# Finding a crystal with a chosen band gap among crystals that contain germanium

We search 13 crystals that contain germanium for a band gap of 2.9 eV. The tolerance is 0.2 eV. Candidates are calculated one at a time with HSE06@PBE in GPAW. Before these calculations, all structures had been relaxed with PBEsol.

The mean atomic mass is available for all candidates:

```
candidate       structure  mean atomic mass (u)
ZnGeN2              I-42d                  41.5
MgGeO3                R-3                  29.0
CdGe2SnN4              Cm                  54.1
PtGeSe             Pca2_1                 115.6
BaGeP2O8             C2/m                  33.3
CaMgGe       half-Heusler                  45.7
Mg4SiGeO8            P3m1                  23.3
ZrSi2GeN4O2            P1                  30.8
Si4GeSnN8              P1                  29.7
Si4Ge3SnC8            R3m                  34.1
SiGe3Sn2N8             Pm                  42.5
Li2GePbSe4            I-4                  76.2
Si3Ge2               C2/m                  45.9
```

We know something from earlier results. In crystals that contain germanium, the band gap is mostly smaller when the mean atomic mass is higher. The search uses this.

We start with ZrSi2GeN4O2. The result is 5.0 eV. The result is too high. CdGe2SnN4 has a higher mean atomic mass, namely 54.1 u. It comes out at 0.9 eV. Drawing a straight line through the last two results gives about 42.7 u for the mean atomic mass. Of those left, SiGe3Sn2N8 (42.5 u) is nearest: 2.8 eV. That crystal meets the target of 2.9 eV. The search ends after three runs.